# Searching crystals that contain fluorine for a wanted refractive index at 589 nm with excitons

Using HSE06+BSE in VASP, we calculate the refractive index at 589 nm with excitons of 9 crystals that contain fluorine, one at a time, until we find one at 1.669 within 0.020. Before these calculations, all structures were relaxed with r2SCAN. The table below gives the energy of the first bright exciton for each candidate, taken from earlier calculations.

```
candidate         structure  first bright exciton (eV)
ZrZnF6                  R-3                        6.5
Ca4ClF7                  Pm                        6.4
CaF2                  P-62m                        8.0
CaPbF4               P4/mmm                        4.9
CaPb3F8               Pm-3m                        4.8
TiZnF6                  R-3                        4.7
KZnF3      cubic perovskite                        7.0
RbZnF3     cubic perovskite                        6.8
ZnTlF3     cubic perovskite                        4.6
```

We can use what earlier results tell us about crystals that contain fluorine. In these, the ones with a higher energy of the first bright exciton mostly have a lower refractive index at 589 nm with excitons, and this steers the search. Starting with RbZnF3, we find a refractive index at 589 nm with excitons of 1.553. The value lies below the target, so we turn to Ca4ClF7, whose energy of the first bright exciton of 6.4 eV is lower. It comes out at 1.599. Too low. The next candidate should have a lower energy of the first bright exciton, so we pick CaPbF4, with 4.9 eV, and get 1.819. Here the search stops. If we follow the rule that guided it and take the results so far into account, the wanted crystal should have an energy of the first bright exciton no lower than 4.9 eV and no higher than 6.4 eV. No untried candidate lies in that interval. Our closest result was for Ca4ClF7, which gave 1.599.